Target: a transverse speed of sound of 2.67 km/s, within 0.10 km/s, among 15 crystals of space group P6_3mc. Candidates are calculated sequentially with PBEsol in the unnamed plane-wave code.

Values of mean nearest-neighbour distance from earlier calculations are available for all candidates:

| candidate | mean nearest-neighbour distance (Å) |
|---|---|
| YGaCO | 2.0521 |
| TiAlWC | 2.2618 |
| HfNiGe | 2.4765 |
| Ga2InP3 | 2.3860 |
| ScAlAu | 2.6898 |
| LiYGe | 2.6915 |
| LiLaGe | 2.8010 |
| TiAlMoC | 2.2584 |
| CaGaAsO | 2.1244 |
| CaInAsO | 2.2871 |
| GeSn2C | 2.3154 |
| CaCuBi | 2.8201 |
| TaSiC2 | 1.9555 |
| ZnHgSe2 | 2.4952 |
| YAlCO | 1.9969 |

The choice of candidate is guided by earlier results for crystals of space group P6_3mc: in these, the mean nearest-neighbour distance and transverse speed of sound mostly move in opposite directions, so a larger mean nearest-neighbour distance points to a lower transverse speed of sound.

First, YAlCO is calculated, giving 4.78 km/s.

Since the value is too high, ScAlAu is tried next because of its larger mean nearest-neighbour distance of 2.6898 Å. Its result is 2.61 km/s.

This crystal meets the target of 2.67 km/s, which concludes the search after two runs.